This experiment searches 11 films that contain antimony for a minimum direct gap of 0.23 eV, with a tolerance of 0.05 eV. The minimum direct gap of each candidate is obtained separately with PBE in the unnamed code. The candidates and their mean nearest-neighbour distance, as obtained in earlier calculations, are set out below.

<table>
<tr><th>candidate</th><th>crystal structure</th><th>film</th><th>mean nearest-neighbour distance (Å)</th></tr>
<tr><td>AlGaIn2Sb4(010)</td><td>Cm</td><td>6.8 Å</td><td>2.74</td></tr>
<tr><td>BaSb2O6(11-20)</td><td>P-31m</td><td>5.4 Å</td><td>2.00</td></tr>
<tr><td>SrLiSbS3(010)</td><td>P2_1/c</td><td>12.4 Å</td><td>2.49</td></tr>
<tr><td>BiSbSe3(100)</td><td>Pnma</td><td>11.6 Å</td><td>2.72</td></tr>
<tr><td>Al2Ga2Sb3As(11-20)</td><td>R3m</td><td>10.8 Å</td><td>2.60</td></tr>
<tr><td>Al3In2Sb5(11-20)</td><td>R3m</td><td>9.0 Å</td><td>2.72</td></tr>
<tr><td>GaInSbAs(11-20)</td><td>R3m</td><td>4.4 Å</td><td>2.56</td></tr>
<tr><td>AlGaIn3Sb3N2(010)</td><td>Cm</td><td>8.0 Å</td><td>2.23</td></tr>
<tr><td>Al2Ga3Sb5(11-20)</td><td>R3m</td><td>8.8 Å</td><td>2.68</td></tr>
<tr><td>Ga4SbAs2P(010)</td><td>Cm</td><td>4.1 Å</td><td>2.41</td></tr>
<tr><td>In2SbAs(100)</td><td>P-4m2</td><td>15.9 Å</td><td>2.75</td></tr>
</table>

Within films that contain antimony, the mean nearest-neighbour distance and the minimum direct gap have so far tended to move in opposite directions, those with a larger mean nearest-neighbour distance mostly having a smaller minimum direct gap. This informs the selection. Candidate 1: AlGaIn3Sb3N2(010). Result: 0.37 eV. This is too high, so a crystal with a larger mean nearest-neighbour distance is taken next: Ga4SbAs2P(010), with 2.41 Å. It gives 1.66 eV. The result for Ga4SbAs2P(010) moved away from the target, contrary to the working rule, so the mean nearest-neighbour distance is not all that counts. The search continues. Since the value lies above the target, In2SbAs(100) is chosen for its larger mean nearest-neighbour distance of 2.75 Å. Its result is 0.22 eV. This crystal is therefore the one sought, and no further candidates are examined.